Selecting from crystals of space group R-3c by density

The target is a density of 2.48 g/cm³, with a tolerance of 0.40 g/cm³. We compute candidates from 11 crystals of space group R-3c one after the other, using PBE in VASP.

We start from the mean atomic mass, which is known for all candidates:

```
candidate  mean atomic mass (u)
Re                        186.2
Ta3F2                     116.2
Sr                         87.6
Al                         27.0
Ga2As3                     72.8
Sn3O2                      77.6
Ga2Si3                     44.7
Pt2C3                      85.2
TaAlO3                     51.2
Cd3Cl2                     81.6
Sb2As3                     93.7
```

For crystals of space group R-3c, earlier results link a higher mean atomic mass with a higher density in most cases. The next choice relies on this. The search opens with Sn3O2. Its density is 6.69 g/cm³. To lower the result, we pick Ga2Si3, whose mean atomic mass is lower at 44.7 u. The calculation gives 4.09 g/cm³. Too high. Next comes Al, with a lower mean atomic mass of 27.0 u. We obtain 2.55 g/cm³. The value meets the target of 2.48 g/cm³ within the tolerance, so this crystal is the one we want.